Which biaxial strain in the (0001) plane gives HfNb2VC4 (R3m) an in-plane stress of -2.631 GPa, within 0.600 GPa? Runs with rev-vdW-DF2 in CP2K settle it. You can run the calculation at -1, -0.5, +0.5 and +1 %, but at no other setting.

The run at +0.5 % comes first and returns 2.795 GPa. The current result is too high. Because more stretching needs more tensile stress, the step goes to -1 %. It gives -5.903 GPa. The linear estimate from the last two runs is about -0.44 %, so the next run is at -0.5 %, the closest available setting: -2.895 GPa. That meets the target -2.631 GPa within the tolerance. Search complete after three runs.